The search covers 9 crystals that contain zinc and seeks a maximum zone-centre phonon frequency without LO shift of 202 cm⁻¹, within 7 cm⁻¹. The maximum zone-centre phonon frequency without LO shift of each candidate is calculated separately with PET-OMAD-S+D3(BJ) in UPET 0.3.1.

For all candidates, the mean atomic mass is already available, as listed below.

\begin{tabular}{lr}
\hline
candidate & mean atomic mass (u) \\
\hline
Zn5PbTe3Se3 (P3m1) & 96 \\
Zn3Hg2Te5 (I-4m2) & 124 \\
Zn5Te2Se2S (R3m) & 77 \\
MgZn2S3 (P3m1) & 42 \\
ZnCdHgS3 (Imm2) & 79 \\
MgZnSe2 (P3m1) & 62 \\
Zn2TeSe (R3m) & 84 \\
Zn4Te3Se (Pmm2) & 90 \\
ZnSiN2 (R-3m) & 30 \\
\hline
\end{tabular}

For crystals that contain zinc, earlier results indicate that the mean atomic mass and the maximum zone-centre phonon frequency without LO shift mostly move in opposite directions: a higher mean atomic mass tends to accompany a smaller value of maximum zone-centre phonon frequency without LO shift. The choice of candidates follows this.

1. For ZnSiN2, the first candidate, the calculation gives 750 cm⁻¹.
2. This result is too high, so the next candidate has a higher mean atomic mass: Zn3Hg2Te5, with 124 u. It gives 199 cm⁻¹.

With this result the search for a crystal matching 202 cm⁻¹ is complete.